The question here is which strain along [0001] under uniaxial stress brings the density of BaSi2 (CdI2 type) to 4.32 g/cm³, within 0.01 g/cm³. We answer it with PBEsol calculations in GPAW. Results can be obtained for -2.4, -1.2, 0, +1.2 and +2.4 % and nothing in between.

The first run, at 0 %, gives 4.36 g/cm³. The value so far is too high. Since stretching a crystal usually lowers its density, the next setting to try is +2.4 %, which gives 4.29 g/cm³. On a straight line through the last two points, the target sits at about +1.4 %. The closest setting available is +1.2 %, with a result of 4.32 g/cm³. This is close enough to the target of 4.32 g/cm³, and the search stops.